Which value of the biaxial strain in the (001) plane gives NiPt3Si2Ge2 (Pm) the wanted volume per atom

Using SevenNet-l3i5 in SevenNet, we searched for the biaxial strain in the (001) plane at which NiPt3Si2Ge2 (Pm) has a volume per atom of 15.250 Å³, within 0.030 Å³. Only -4.5, -3, -1.5 and 0 % are available as settings for the runs.

We started at 0 %. This gives 15.337 Å³.
It is known that stretching a crystal usually gives it more volume. The result so far was too high, so the next setting was -1.5 %. This gave 15.201 Å³.
No setting met the tolerance. The target of 15.250 Å³ lies between the results for -1.5 % and 0 %, which are neighbouring settings, but neither result is close enough. The closest is -1.5 %, with 15.201 Å³. A straight line between the two results reaches the target at about -1.0 %.